# A search over the strain along [1-100] under uniaxial stress for a wanted maximum zone-centre phonon frequency without LO shift of SiGe (wurtzite)

Target: a maximum zone-centre phonon frequency without LO shift of 405 cm⁻¹ for SiGe (wurtzite), within 1 cm⁻¹, reached by adjusting the strain along [1-100] under uniaxial stress. Method: PW91, in GPAW 26.7.0. Calculations are available only at the following settings: -2.25, -1.5, -0.75 and 0 %.

We begin at 0 %, which yields 399 cm⁻¹. At the outer end of the range, the first run fell short of the target. This leaves one direction open, and the protocol continues with -0.75 %. The value obtained there is 402 cm⁻¹. From the last two results a linear estimate of -1.50 % follows. The nearest available setting to this is -1.5 %, which gives 405 cm⁻¹. This value satisfies the tolerance, so the protocol stops at this point.

For reference, every run from the steps above is collected here in the order it was made.

| strain (%) | max. phonon at Γ, no LO shift (cm⁻¹) |
|---|---|
| 0 | 399 |
| -0.75 | 402 |
| -1.5 | 405 |